Cs2HgPbBr6 (P4/mmm): adjusting the pressure to obtain a set lattice parameter a

The question was at which pressure Cs2HgPbBr6 (P4/mmm) would have a lattice parameter a of 5.52 Å, to within 0.02 Å. Calculations with SevenNet-0 in SevenNet were used to answer it. The only settings at which runs could be carried out were 0, 1.5, 3 and 6 GPa.

A first run was made at 0 GPa. It gave 5.90 Å. At this point the value was too high. From physics, pressure usually shortens the lattice parameters. Following this, 3 GPa was run next and gave 5.67 Å. A linear estimate based on the last two runs gave about 5.0 GPa. The run at the nearest available setting, 6 GPa, gave 5.52 Å. This result was close enough to the target of 5.52 Å, and the search was stopped after three runs.